To find the share of S replaced by Te that gives GaCuS2 (I-42d) a maximum zone-centre vibration frequency of 308 cm⁻¹ within 7 cm⁻¹, I ran PBEsol calculations in the unnamed plane-wave code. The setup allows runs at 0, 25, 50, 75 and 100 % and at no other settings.

I started at 50 %, which gives 322 cm⁻¹.

The value is too high. With only one run the direction is unknown, so I tried 75 %, which gives 304 cm⁻¹.

This lies within the tolerance of the target, which ends the search.

By interpolation, the exact target of 308 cm⁻¹ lies at about 69.4 %.